### Finding the strain along [0001] under uniaxial stress that gives Ta2Co9Mo (R-3m) a chosen density

Problem: find the strain along [0001] under uniaxial stress for which the calculated density of Ta2Co9Mo (R-3m) lies within 0.010 g/cm³ of 11.449 g/cm³. Method: PET-OMat-S, in UPET. Only the following settings are available for runs: -1.6, -0.8, 0, +0.8 and +1.6 %.

A first calculation at 0 % yields 11.562 g/cm³.

Here stretching a crystal usually lowers its density. With the value so far too high, that places the next run at +1.6 %, and the result there is 11.453 g/cm³.

The value falls within the tolerance, so no further runs are needed. In all, the search took two runs.